We determine, with r2SCAN+D3(BJ) in VASP, the biaxial strain in the (001) plane at which Mo2TeSe2S (P2_1/m) attains an effective hole mass of 1.18 mₑ to within 0.03 mₑ. Calculations are available only at -1.2, 0, +1.2 and +2.4 %.

We begin at +2.4 % and obtain 0.90 mₑ.

An end setting was tried first, and its result fell below the target. Settings on one side are left, so 0 % is run next, yielding 1.11 mₑ.

A linear estimate from the last two runs points to about −0.8 %. We run the nearest setting, −1.2 %, and obtain 1.28 mₑ.

No available setting reaches the target of 1.18 mₑ within tolerance. The results for the neighbours −1.2 % and 0 % lie on either side, with 0 % closest at 1.11 mₑ. A straight line between them meets the target at about −0.5 %.